This search looks for the strain along [001] under uniaxial stress that gives YNbCoAu (Amm2) a transverse strain of -0.22 %, allowing 0.05 %. All runs are done in Quantum ESPRESSO with PBEsol. The settings at which a run can be performed are -1.5, -0.75, +0.75 and +1.5 %, and no intermediate values are available.

The search starts at +1.5 %, which gives -0.50 %.
The current value is too low. Since a crystal that is stretched in one direction usually shrinks across it, the next run moves to +0.75 %, which gives -0.25 %.
That lies within the tolerance, so no further run is needed. Total: two runs.